With PBE in VASP 6.6.1, the transverse speed of sound of 11 crystals of four elements is calculated in turn to find one within 0.100 km/s of 3.893 km/s.

Known values of volume per atom from earlier calculations:

| candidate | volume per atom (Å³) |
|---|---|
| YScInN3 (Imm2) | 13.1 |
| Rb2KScH6 (Fm-3m) | 19.4 |
| Zn4HgTeSe4 (Imm2) | 26.1 |
| Ag6MoSiO8 (R3) | 15.8 |
| TaPb2BiO6 (R-3) | 15.5 |
| CsCdIBr2 (P4/mmm) | 38.4 |
| Mg4SiGeO8 (C2/m) | 10.3 |
| ZnCd3Te2Se2 (Cm) | 31.1 |
| InBPN (R3m) | 14.2 |
| TiAl2PbO6 (P4/mmm) | 10.3 |
| Ba2YNbO6 (Fm-3m) | 15.4 |

For crystals of four elements, earlier results link a larger volume per atom to lower values of transverse speed of sound in most cases, which guides the choice of candidate.

The search starts with ZnCd3Te2Se2: 1.700 km/s. Too low. Moving to a smaller volume per atom, the next candidate is InBPN (14.2 Å³), which yields 3.825 km/s. That meets the target of 3.893 km/s, and the search stops after two runs.